For Al7As6P (R3m), we look for the biaxial strain in the (0001) plane that gives a minimum direct gap of 1.523 eV (within 0.020 eV). Calculations with LDA in CP2K 2026.2 will tell us. All structures had already been relaxed with r2SCAN. The calculations here used those structures. Runs are possible at -1, 0, +1 and +2 %, and at no other setting.

Our starting point is 0 %. There the value is 1.902 eV.

Too high. We need a second point to see which way the value moves. At -1 % it is 2.001 eV.

That moved us away from the target. We turn around and try +2 %. The result is 1.525 eV.

That is within the tolerance, so the search ends.